We search for the strain along [001] under uniaxial stress that brings the transverse strain of NaH4C3N3O4 (P-1) to 0.889 %, with a tolerance of 0.080 %. Each run uses PBE+D3(BJ) in VASP. Only the settings -2, -1, +1 and +2 % are available for runs.

At +2 %, the first calculation yields -0.668 %.

The value so far is too low. Since a crystal that is stretched in one direction usually shrinks across it, the next run uses +1 %. It gives -0.326 %.

Fitting a straight line to the last two results puts the target near -2.6 %. The run at -2 %, the nearest setting, gives 0.847 %.

This meets the target of 0.889 % within the tolerance, and the search stops.